**Adjusting biaxial strain in its plane to bring Si2AsP (single layer) to a target film height**

I search for the biaxial strain in its plane that gives Si2AsP (single layer) a film height of 4.75 Å (tolerance 0.01 Å), calculating with PBE in VASP. I can only run the calculations at -2, -1, 0, +1 and +2 %.

At 0 % the first run gives 4.79 Å.

The value is above the target, but one point is not enough to know which way to go. At +1 % I get 4.75 Å. Close enough to 4.75 Å. I stop the search after two runs.